## Finding the share of Te replaced by S that gives FeTe2 (Pnnm) a chosen lattice parameter a

The aim here is to find the share of Te replaced by S at which the lattice parameter a of FeTe2 (Pnnm) reaches 5.2737 Å, to within 0.0200 Å. This was done with calculations using SevenNet-l3i5 in SevenNet. Because the available runs cover just 0, 25, 50, 75 and 100 %, the question can only be answered to the resolution of these settings.

The first run, at 100 %, gives 4.4365 Å. The first run used the setting at one end of the available range, and the value it gave was too low. This meant that only the settings on one side of it were left to try, so the next run used 50 %, which gave 5.0081 Å. The last two runs, joined by a straight line, point to about 27 %. At 25 %, the closest setting to that, the value is 5.2297 Å. The last step went the right way but not far enough, so the next run was further on, at 0 %. It gives 5.2759 Å. The result is within the tolerance of the target, so the search finished after four runs. An interpolation between the runs suggests that exactly 5.2737 Å corresponds to about 1.2 %.

The table below lists all of the runs described above, in the order in which they were carried out.

```
share replaced (%)   a (Å)
100                 4.4365
50                  5.0081
25                  5.2297
0                   5.2759
```